The goal is a mean nearest-neighbour distance of 2.522 Å for ZnNiSn2 (P-3m1), within 0.001 Å, by adjusting the thickness of a film with (10-10) faces. The runs below were done with PBEsol in VASP. Only the following settings can be run: 3.6, 7.2, 10.8 and 14.4 Å.

The first run, at 10.8 Å, gives 2.526 Å. Since the result is too high and a single run cannot tell the direction, I checked 3.6 Å as well. The result there is 2.515 Å. With the target between the values at 3.6 Å and 10.8 Å, the next setting is 7.2 Å. The result is 2.522 Å. That counts as a match for the target, and the search is finished after three runs.